Thickness of a film with (11-20) faces as a means of setting the band gap of ZnS (P6_3mc)

This study identifies, by calculation, the thickness of a film with (11-20) faces required for the band gap of ZnS (P6_3mc) to equal 3.88 eV within 0.01 eV. All runs use HSE06@PBE as implemented in GPAW 26.7.0. Structural relaxation was carried out beforehand at the PBEsol level. The settings considered here are limited to 3.8, 5.7, 7.6 and 9.5 Å.

An initial run at 3.8 Å yields 4.19 eV.
The starting setting lay at the end of the available range and produced a value that was too high. Only settings on one side are thus admissible, and 5.7 Å, tested next, gives 3.88 eV.
As this matches 3.88 eV within the tolerance, the procedure is complete after two runs.